For 10 crystals of space group P-3m1, the question is which one reaches a volume per atom of 18.7 Å³ within 0.6 Å³. One candidate after another is calculated with MACE-MPA-0, using MACE.

Listed below is the mean atomic mass of each candidate, known before the search.

\begin{tabular}{lr}
\hline
candidate & mean atomic mass (u) \\
\hline
In3Ir2 & 145.78 \\
CrPtSe2 & 101.25 \\
Si5C & 25.41 \\
Rb4AuIrC4 & 77.91 \\
Sr2NbSbTe6 & 115.55 \\
VMnAlC & 36.22 \\
Ti4In2SiO & 58.15 \\
FeCoPd & 73.73 \\
Nb3CN2 & 53.12 \\
ScNiAu2O4 & 70.20 \\
\hline
\end{tabular}

Previous results show a trend within crystals of space group P-3m1: a higher mean atomic mass mostly goes with a larger volume per atom. The search uses this to choose.

The search starts with ScNiAu2O4, whose volume per atom is found to be 13.2 Å³.

This is too low, so a crystal with a higher mean atomic mass comes next: CrPtSe2, whose mean atomic mass is 101.25 u. It gives 19.1 Å³.

Since its value falls within the tolerance, this crystal is the one sought.